### Tuning the Fermi velocity of In2CO (P4/mmm) by biaxial strain in the (001) plane

For In2CO (P4/mmm), the Fermi velocity depends on the biaxial strain in the (001) plane. Using PBE in VASP 6.6.1, we search for the biaxial strain in the (001) plane that gives 7.58 ×10⁵ m/s, within 0.05 ×10⁵ m/s. Consider only -2, -1, 0, +1 and +2 %, since runs at any other setting are not possible here.

The run at 0 % returns 7.85 ×10⁵ m/s. The first value lies above the target. A second run at −1 % is needed to find the direction, and it yields 8.09 ×10⁵ m/s.

From the last two runs, a linear estimate gives +1.1 %. The run at the nearest setting, +1 %, yields 7.61 ×10⁵ m/s. Since this agrees with the target 7.58 ×10⁵ m/s within the tolerance, the search stops here.

The following table lists each run in turn, from first to last.

```
strain (%)  mean Fermi velocity (×10⁵ m/s)
0                                     7.85
−1                                    8.09
1                                     7.61
```